Choosing from crystals of space group P3m1 by band gap

Which of 12 crystals of space group P3m1 has a band gap of 2.172 eV, within 0.100 eV? I calculated the band gap for one candidate at a time, using HSE06@PBE in GPAW 26.7.0. These values rest on structures relaxed with PBEsol. Each candidate's mean atomic mass is known beforehand and listed here.

| candidate | mean atomic mass (u) |
|---|---|
| Zn3BeS4 | 41.7 |
| AlGa3Sb4 | 90.4 |
| Si2Sn | 58.3 |
| ZnCdHgTe3 | 126.9 |
| Mg3Zn2CdO6 | 34.3 |
| ZnCdTeSe | 96.1 |
| Mg2TeS | 52.1 |
| LaYSe3 | 92.9 |
| Al4InBN6 | 26.5 |
| CaBeSeS | 40.0 |
| ZnPbTeSe | 119.8 |
| YGaO3 | 41.3 |

For crystals of space group P3m1, earlier results show a smaller band gap mostly in those with a higher mean atomic mass. The search follows this.

For Si2Sn, the first candidate, the result is 0.657 eV. Too low. I moved to a lower mean atomic mass with Al4InBN6 (26.5 u), which gives 2.284 eV. The linear estimate from the last two results is a mean atomic mass of about 28.7 u. The closest remaining candidate is Mg3Zn2CdO6, at 34.3 u, giving 3.254 eV. Contrary to expectation from mean atomic mass, the result for Mg3Zn2CdO6 lies further from the target. The search continues with another candidate. Since the value is too high, the next choice is Zn3BeS4, whose mean atomic mass is higher at 41.7 u. The result is 3.914 eV. Against the rule of thumb, Zn3BeS4 moved the value away from the target. The mean atomic mass evidently does not decide alone. I continued from there. Since the value is too high, the next choice is Mg2TeS, whose mean atomic mass is higher at 52.1 u. The result is 2.159 eV. This crystal is the one being sought, so the search ends after five runs.